Which of 15 tin-doped crystals has a substitution energy of 1.6 eV, within 0.2 eV? We calculate the substitution energy for one candidate at a time, with r2SCAN+SOC in the unnamed plane-wave code. The table below shows the distance to the site's neighbours for each candidate, taken from earlier calculations.

```
candidate  crystal structure                      defect  mean distance to neighbours (Å)
CdP2                  Pna2_1  Sn-doped, cell of 24 atoms                            2.495
Ti2InN              P6_3/mmc  Sn-doped, cell of 32 atoms                            3.013
Ti2O3                   R-3c  Sn-doped, cell of 40 atoms                            2.296
CuPd               CsCl type  Sn-doped, cell of 32 atoms                            2.637
Ti3In               P6_3/mmc  Sn-doped, cell of 24 atoms                            2.935
SiC                      R3m  Sn-doped, cell of 40 atoms                            2.073
InRh               CsCl type  Sn-doped, cell of 32 atoms                            2.737
Ti2SbP              P6_3/mmc  Sn-doped, cell of 32 atoms                            2.840
TiAlCu2              Heusler  Sn-doped, cell of 32 atoms                            2.694
Nb2GaC              P6_3/mmc  Sn-doped, cell of 32 atoms                            3.017
Nb4Al3                P6/mmm  Sn-doped, cell of 28 atoms                            2.877
NbAlRu2              Heusler  Sn-doped, cell of 32 atoms                            2.718
AlCo2Si2               P-3m1  Sn-doped, cell of 45 atoms                            2.441
V3Ge                   Pm-3n  Sn-doped, cell of 32 atoms                            2.740
Al3Ni2                 P-3m1  Sn-doped, cell of 30 atoms                            2.741
```

Earlier results for tin-doped crystals show that those with a larger distance to the site's neighbours mostly have a lower substitution energy. We use this to guide the choice.

First we calculate Sn-doped InRh. We get 0.4 eV. This is too low. So we pick a crystal with a smaller distance to the site's neighbours: Sn-doped CdP2, with 2.495 Å. It gives 1.4 eV. That matches the target of 1.6 eV, and we stop here after two runs.